This search looks for the strain along [001] under uniaxial stress at which the minimum direct gap of LuVO4 (I4_1/amd) comes to 4.209 eV, to within 0.006 eV. HSEsol calculations, run in the unnamed code. The crystal structures used here had been relaxed with PBE. The available settings are 0, +1.5, +3 and +4.5 %, and no others can be run.

The first calculation, at 0 %, returns 4.343 eV. Too high on the first run, which already used an extreme setting. The search can only continue on the opposite side. +1.5 % gives 4.294 eV. Straight-line estimate: +4.1 %. Next run at +4.5 %, the nearest available, returns 4.213 eV. This is within tolerance of the target, so the search ends.

The table gives all runs described here, in chronological order.

| strain (%) | minimum direct gap (eV) |
|---|---|
| 0 | 4.343 |
| 1.5 | 4.294 |
| 4.5 | 4.213 |